Finding the right biaxial strain in the (001) plane for a target minimum direct gap of AlGa5N6 (Cm)

The question here: at what biaxial strain in the (001) plane does the minimum direct gap of AlGa5N6 (Cm) reach 2.520 eV, within 0.008 eV? We answer it with PBE calculations in SIESTA. The geometries come from an earlier relaxation with PBEsol. Calculations can be done at -3.6, -2.4, -1.2 and 0 % and at no other settings.

We start at 0 % and get 2.365 eV. We started at the edge of the range and landed too low. From here the search can only go one way, so we try -1.2 %. This gives 2.435 eV. A straight line through the last two runs reaches the target at about -2.7 %. The nearest available setting is -2.4 %, and it gives 2.488 eV. The last two runs, joined by a straight line, point to roughly -3.1 %. We take -3.6 %, the nearest option, which gives 2.522 eV. That is within the tolerance, so the search ends here after four runs.